This search covers 9 crystals of space group P-6m2 that contain nitrogen. It seeks a Grüneisen parameter of 1.702 (tolerance 0.010) and calculates it with PET-OMAD-S in UPET for one candidate at a time.

The table lists the shear modulus of every candidate, taken from earlier calculations.

| candidate | shear modulus (GPa) |
|---|---|
| TaVN2 | 215 |
| Ta2NbN3 | 196 |
| Ta2MoN3 | 183 |
| VWN2 | 193 |
| TiWN2 | 208 |
| ZrHfN2 | 149 |
| Ta2VN3 | 212 |
| NbVN2 | 210 |
| ZrTiN2 | 141 |

Earlier results for crystals of space group P-6m2 that contain nitrogen show that those with a higher shear modulus mostly have a smaller Grüneisen parameter. This guides the choice here. For VWN2, the first candidate, the result is 1.597. Below the target. A lower shear modulus is tried with Ta2MoN3 (183 GPa), which gives 1.712. This is the crystal that was sought, and the search ends.